### Screening crystals that contain gallium for a given minimum direct gap

Which of 11 crystals that contain gallium has a minimum direct gap of 2.254 eV, within 0.080 eV? The minimum direct gap is calculated for one candidate at a time with HSE03 in the unnamed plane-wave code. The geometries come from an earlier relaxation with PBE.

The mean atomic mass of each candidate is already known and listed below.

```
candidate,structure,mean atomic mass (u)
Sc3Ga2N5,I4/mmm,34.43
GaInN2,Pna2_1,53.14
GaInCu2O4,P-6m2,46.95
Sc3AlGaN5,R3m,30.16
GaInAg2O4,P-6m2,58.03
ScGaInN3,I4mm,45.25
Al3Ga2InN6,P3m1,34.94
Zn4GaInO7,P6_3/mmc,42.93
Ga2S3,R-3,47.13
AlGa2N3,R3,34.74
ScAlGa2N4,P-42m,33.43
```

The choice of candidate follows a pattern seen earlier for crystals that contain gallium. Where the mean atomic mass is higher, the minimum direct gap is mostly smaller.

The calculation for ScGaInN3, the first candidate, gives 1.498 eV. To raise the result, we choose Al3Ga2InN6, whose mean atomic mass of 34.94 u is lower. The calculation gives 2.192 eV. That settles the search: this crystal is the one wanted.